In this example we ask which of 13 crystals of 5 elements has a band gap of 1.542 eV, within 0.100 eV. The band gap is calculated for one candidate at a time, using AM05 in VASP 6.6.1. It should be mentioned that the crystal structures were taken from an earlier relaxation with PBE. Before we begin, we collect the known values of mean atomic mass for all candidates in a table.

```
candidate                mean atomic mass (u)
ScAl2Ga2InN6 (Cm)                       36.44
BaSr2MgGe2O8 (P-3m1)                    43.58
GeSnBi2Sb2S8 (P2)                       79.24
SrCaZrTiO6 (P4_2/m)                     36.28
CaLaTlMoO6 (F-43m)                      57.53
SrCaZrTiO6 (I-4)                        36.28
Ba4Zr2Hf2S11O (I4/mmm)                  72.87
CsRbKScH6 (F-43m)                       30.85
AlGa4Sb3AsP (Cm)                        77.71
ZrHfSiGeO8 (I-4)                        41.54
Na12CuAgAu2O8 (Amm2)                    40.38
LaZnTlMoO6 (F-43m)                      60.06
Cs4CaSn2PbBr12 (I4/mmm)                 98.76
```

It helps to know a trend seen in earlier results for crystals of 5 elements: a higher mean atomic mass usually comes with a smaller band gap. We rely on this trend when picking candidates.

The first candidate is Cs4CaSn2PbBr12, with a calculated band gap of 1.333 eV. This is too low, so we next choose a crystal with a lower mean atomic mass: AlGa4Sb3AsP, whose mean atomic mass is 77.71 u. It gives 0.182 eV. This is a step in the wrong direction, although the rule of thumb suggested otherwise. The mean atomic mass is clearly not all that counts, as the case of AlGa4Sb3AsP shows. Since the value is too low, the next candidate should have a lower mean atomic mass. We take CaLaTlMoO6 (57.53 u) and find 1.569 eV. This is the crystal we were looking for, and the search ends here after three runs.